**Determination of the number of layers at which MoSe2 (P6_3/mmc) attains a specified ionisation energy**

For MoSe2 (P6_3/mmc), the number of layers is to be found at which the ionisation energy equals 5.100 eV within 0.010 eV. Runs are made with LAK in VASP. The crystal structures were relaxed beforehand with PBE+D3(BJ). No settings other than 1, 2, 3 and 4 layers are available for runs.

The initial run is carried out at 2 layers and gives 5.229 eV.
This is too high. Since one run does not show which direction to take, a second run is made at 1 layer, giving 5.454 eV.
Since the last step increased the distance to the target, the search is turned to 3 layers, where 5.131 eV is obtained.
The direction is correct, but a larger step is needed. At 4 layers, a value of 5.098 eV is found.
With this result inside the tolerance, the search is complete after four runs.